The question here is which of 15 crystals of space group Imm2 has a minimum direct gap of 2.41 eV, within 0.20 eV. The minimum direct gap is calculated with mBJ in VASP, one candidate at a time. I should mention that the geometries were relaxed with PBE before these calculations were done. The table below gives the known mean atomic mass of each candidate.

| candidate | mean atomic mass (u) |
|---|---|
| Y2Sc3In2N7 | 46 |
| Zn3Cd4Te7 | 110 |
| ZnSiO3 | 28 |
| Al3As2P | 44 |
| Na2Bi2SeO3 | 74 |
| AlIn2SbAs2 | 88 |
| MgCd4Te5 | 111 |
| Mg2Zn3O5 | 32 |
| Al2InAs2P | 58 |
| GeBi2Te3S | 129 |
| Al2Ga3Sb2As3 | 73 |
| AlB2N3 | 15 |
| Na2Sb2SeO3 | 52 |
| Ga3PN2 | 45 |
| CdHg4Se4S | 126 |

Earlier results for crystals of space group Imm2 show that those with a higher mean atomic mass mostly have a smaller minimum direct gap, so I used that to guide the choice. The first calculation, for CdHg4Se4S, gave 0.36 eV. The value is too low, so the next choice was Al2Ga3Sb2As3, whose mean atomic mass is lower at 73 u. It came out at 1.12 eV. The result lies below the target. The next candidate was Mg2Zn3O5, with a lower mean atomic mass of 32 u, and it gave 3.34 eV. Too high, so the search moved to a higher mean atomic mass. The next candidate, Al2InAs2P with 58 u, gave 1.93 eV. Too low, so the search moved to a lower mean atomic mass. The next candidate, Al3As2P with 44 u, gave 2.34 eV. Since that is close enough to 2.41 eV, this crystal is the one the search was meant to find, and the search ends after five runs.